The question addressed is which share of S replaced by Br brings the lattice parameter a of BeS (zinc blende) to 4.857 Å, within 0.002 Å. Answers are obtained from PBEsol calculations carried out in the unnamed plane-wave code. Calculations are available only at the following settings: 0, 3.7, 6.25 and 12.5 %.

At 0 %, the initial calculation yields 4.838 Å. The first run used the extreme setting, and the value it gave is too low. Only settings on one side of the range remain, so 6.25 % is tried next. It gives 4.861 Å. Between 0 % and 6.25 % the target must be crossed. The next calculation is accordingly placed at 3.7 % and gives 4.850 Å. The adjacent settings 3.7 % and 6.25 % enclose the target of 4.857 Å between their results, and no further setting lies between them. Neither result is within the tolerance. The closest result is that of 6.25 %, 4.861 Å, and a straight line between the two reaches the target near 5.3 %.

All runs of this study are tabulated below in the order of their execution.

| share replaced (%) | a (Å) |
|---|---|
| 0 | 4.838 |
| 6.25 | 4.861 |
| 3.7 | 4.850 |